The question was which of 12 crystals with the spinel structure had a transverse speed of sound of 3.90 km/s, within 0.09 km/s. We calculated the transverse speed of sound one candidate at a time, with PBE in VASP. For each candidate, the mean atomic mass was known in advance. The table gives it.

| candidate | mean atomic mass (u) |
|---|---|
| Mg2ZrO4 | 29.12 |
| Sc2ZnO4 | 31.33 |
| Li2CdCl4 | 38.30 |
| Zn2SnO4 | 44.78 |
| Lu2ZnS4 | 77.65 |
| ZnAl2O4 | 26.19 |
| Al2CdSe4 | 68.89 |
| Y2CdSe4 | 86.59 |
| Ga2CdO4 | 45.12 |
| CaLu2S4 | 74.04 |
| Al2CdTe4 | 96.68 |
| In2CdO4 | 58.01 |

We relied on a trend seen in crystals with the spinel structure. Where the mean atomic mass was higher, the transverse speed of sound was mostly lower. The next candidate was picked on that basis.

ZnAl2O4 was calculated first. The transverse speed of sound was 4.73 km/s. This was too high. We picked Ga2CdO4, with a higher mean atomic mass of 45.12 u. The result was 2.94 km/s. The linear estimate gave a mean atomic mass of about 34.97 u. Li2CdCl4, at 38.30 u, was the nearest candidate left. Its result was 1.89 km/s. Li2CdCl4 did not follow the rule. Its result moved away from the target. Mean atomic mass alone did not decide the outcome. We continued. A lower mean atomic mass is sought next because the value is too low, and Mg2ZrO4, with a mean atomic mass of 29.12 u, gives 3.89 km/s. That was within the tolerance, so this crystal was the one sought. No more crystals were tried.